## Setting the volume per atom of In2AsP (P-4m2) by adjustment of strain along [100] under uniaxial stress

The objective is a volume per atom of 27.40 Å³ for In2AsP (P-4m2), to within 0.01 Å³, by adjusting the strain along [100] under uniaxial stress. Each run is a GFN1-xTB calculation in tblite. Only the following settings can be evaluated: 0, +1, +2 and +3 %.

The starting point is 0 %. The result there is 27.24 Å³. The value so far is too low. Since stretching a crystal usually gives it more volume, the next run uses +1 %, which gives 27.32 Å³.

A linear estimate from the last two runs places the target near +2.0 %. The run is therefore made at +2 %, the closest available setting, and gives 27.40 Å³. This is within the tolerance of the target, and the search ends.

For reference, the complete set of runs is tabulated below in the sequence in which they were carried out.

```
strain (%)  volume per atom (Å³)
0                          27.24
1                          27.32
2                          27.40
```